**Which of the indium-doped crystals had the wanted change in volume per atom**

To find which of 15 indium-doped crystals reached a change in volume per atom of 1.2 %, within 0.1 %, candidates were calculated singly with PBEsol in VASP.

Previous calculations supplied the starting point, namely the distance to the site's neighbours of each candidate, listed here.

| candidate | crystal structure | defect | mean distance to neighbours (Å) |
|---|---|---|---|
| Cd3Hg2Te3Se2 | R3m | In-doped, cell of 30 atoms | 2.806 |
| Sc2GeTe2Se2 | Imm2 | In-doped, cell of 35 atoms | 2.908 |
| TiTaAl6 | Cmmm | In-doped, cell of 32 atoms | 2.869 |
| TiO2 | P4_2/mnm | In-doped, cell of 24 atoms | 2.128 |
| SiSnC | P3m1 | In-doped, cell of 24 atoms | 2.243 |
| SiC | wurtzite | In-doped, cell of 36 atoms | 2.134 |
| Si4GeC5 | P3m1 | In-doped, cell of 40 atoms | 2.115 |
| Si9Ge | Cm | In-doped, cell of 30 atoms | 2.536 |
| Lu2CdS4 | spinel | In-doped, cell of 28 atoms | 2.633 |
| SrAl4 | I4/mmm | In-doped, cell of 25 atoms | 2.749 |
| YCo2Ge2 | I4/mmm | In-doped, cell of 25 atoms | 2.502 |
| ZnSnO3 | R3c | In-doped, cell of 40 atoms | 2.101 |
| Zn2SeS | P-4m2 | In-doped, cell of 32 atoms | 2.591 |
| Ba2CoWO6 | Fm-3m | In-doped, cell of 40 atoms | 2.111 |
| Mg3CdS4 | R3m | In-doped, −1.5% biaxial strain in the (111) plane, cell of 32 atoms | 2.623 |

Among indium-doped crystals, a larger distance to the site's neighbours had mostly gone together with a smaller change in volume per atom in earlier results. The search made use of this. In-doped TiTaAl6 was calculated first. Its change in volume per atom came to 1.4 %. That was too high, so the next candidate had a larger distance to the site's neighbours: In-doped Sc2GeTe2Se2, with 2.908 Å. It gave 1.1 %. This was the crystal in question, since its value lay within the tolerance of the target.